This section searches 12 crystals of space group Pmm2 for a longitudinal speed of sound of 6.02 km/s, with a tolerance of 0.10 km/s. The longitudinal speed of sound is calculated for each candidate in turn, with PET-OMat-S in UPET 0.3.1.

The mean atomic mass of each candidate is already known and is listed below:

```
candidate	mean atomic mass (u)
Ag2AuRu	128.44
B3AsP2	28.22
In4Sb3P	106.94
WMoSiC	79.97
TiWGe2	94.24
Nb5VCoRh	84.66
AlTlAsP	84.31
GaIn3SbP3	78.61
AgIrW2	166.94
Co2NiPd	70.74
VWN2	65.70
YHfNbAl	96.82
```

For crystals of space group Pmm2, earlier results suggest that the longitudinal speed of sound is mostly lower where the mean atomic mass is higher. The choice of candidates follows this trend.

First, VWN2 is calculated. Its longitudinal speed of sound is 7.39 km/s. To bring the value down, a crystal with a higher mean atomic mass is chosen: TiWGe2, at 94.24 u. It gives 4.88 km/s. A straight line through the last two results puts the target at a mean atomic mass of about 81.28 u. Among the crystals left, WMoSiC comes nearest, at 79.97 u, and gives 6.07 km/s. This crystal is the one that was looked for, so the search ends after three runs.